At which strain along [001] under uniaxial stress does the band gap of AlInSbAs (Pmm2) reach 0.317 eV, within 0.007 eV? Calculations with SCAN in VASP 6.6.1 are used to answer this question. Within this study, a crystal can be computed at 0, +1.2, +2.4 and +3.6 % only.

A first calculation at 0 % yields 0.388 eV. With the extreme setting of the first run giving too high a result, every remaining candidate lay on a single side of it. Of these, +2.4 % was tried next, and the calculation returned 0.315 eV. That is close enough to the target of 0.317 eV, so the search stops after two runs.